### Density among crystals of space group P4/mmm

Calculations with PBEsol in Quantum ESPRESSO are made, one candidate after another, to find which of 15 crystals of space group P4/mmm reaches a density of 12.4 g/cm³ within 0.3 g/cm³. The following table gives the mean atomic mass of every candidate, which is available beforehand:

\begin{tabular}{lr}
\hline
candidate & mean atomic mass (u) \\
\hline
TaMo3 & 117 \\
Li2TaNbO6 & 38 \\
TiAlW2 & 111 \\
Sr2LiAuO4 & 55 \\
ScGaN2 & 36 \\
Zr2ZnPd & 89 \\
Ca2SnPI3 & 87 \\
HfVO4 & 49 \\
Mn2Ni5Pt & 75 \\
Ti2AuPt & 122 \\
Li2BrCl & 32 \\
ZnNiRu2 & 82 \\
SrSnSO2 & 54 \\
Sr2HfTaO6 & 63 \\
AlNi & 43 \\
\hline
\end{tabular}

Within crystals of space group P4/mmm, earlier calculations show that a higher density mostly accompanies a higher mean atomic mass. Candidates are chosen with this in mind.

Starting with ScGaN2, one obtains a density of 5.7 g/cm³. Being too low, this result points to a crystal with a higher mean atomic mass. The choice falls on TiAlW2 (111 u), which yields 11.9 g/cm³. A straight line through the last two results places the target at a mean atomic mass of about 117 u. Of the remaining candidates, TaMo3 comes nearest (117 u), and it gives 12.3 g/cm³. This crystal is the one sought, and the search concludes after three runs.